The aim is to find, among 12 crystals that contain indium, one with a bulk modulus of 54.7 GPa, give or take 5.0 GPa. Candidates are calculated one by one with MACE-MPA-0 in MACE.

The table below shows each candidate's formation energy, as found in earlier calculations.

| candidate | formation energy (eV/atom) |
|---|---|
| In2SiGeO7 (Cm) | -2.10 |
| Ga3InSb2P2 (Pm) | -0.19 |
| InPtSn (Pmmn) | -0.50 |
| AlIn3Sb3As (R3m) | -0.16 |
| GaIn2Sb3 (Imm2) | -0.13 |
| MgZnGa2In2O8 (Pm) | -1.98 |
| InAgBi2 (P-6m2) | 0.06 |
| Ga2In2SbAsP2 (Pmm2) | -0.23 |
| ScGa2InO6 (P-3m1) | -2.36 |
| Al3Ga4InAs8 (R3m) | -0.38 |
| LiInSi2O6 (Pmm2) | -2.33 |
| YSc2InN4 (Pmmm) | -1.29 |

Previous results for crystals that contain indium point to a simple pattern. Where the formation energy is higher, the bulk modulus is mostly lower, and the search follows that.

We start with YSc2InN4. Its bulk modulus comes out at 179.4 GPa. That is too high, so a crystal with a higher formation energy is next: InAgBi2, whose formation energy is 0.06 eV/atom. It gives 43.9 GPa. A straight line through the last two results puts the target at a formation energy of about -0.05 eV/atom. Of the crystals left, GaIn2Sb3 comes nearest, at -0.13 eV/atom, and gives 43.7 GPa. Here the rule of thumb fails: GaIn2Sb3 lands further from the target. Formation energy is clearly only part of the picture. The search continues. Since the value falls short, we turn to Al3Ga4InAs8, with a lower formation energy of -0.38 eV/atom. The result is 66.6 GPa. Joining the last two results with a straight line suggests a formation energy near -0.25 eV/atom. Among those left, Ga2In2SbAsP2 is nearest with -0.23 eV/atom. It comes out at 58.3 GPa. That is a match, which ends the search after five runs.